Finding the pressure that gives Zr3HfS8 (I-42m) a wanted density

For Zr3HfS8 (I-42m), we look for the pressure that brings the density to 4.746 g/cm³, within 0.004 g/cm³. Each setting is calculated with PBE, using VASP 6.6.1. The available settings are 0, 0.5, 1 and 1.5 GPa. Runs at other values are not possible.

Run 1 is at 0 GPa. It gives 4.690 g/cm³.

Current value: too low. Because pressure raises the density, the search moves toward 0.5 GPa. Result: 4.718 g/cm³.

The linear estimate from the last two runs is about 1.00 GPa. The nearest setting that can be used is 1 GPa. It gives 4.745 g/cm³.

The result falls within the tolerance. No further runs are needed.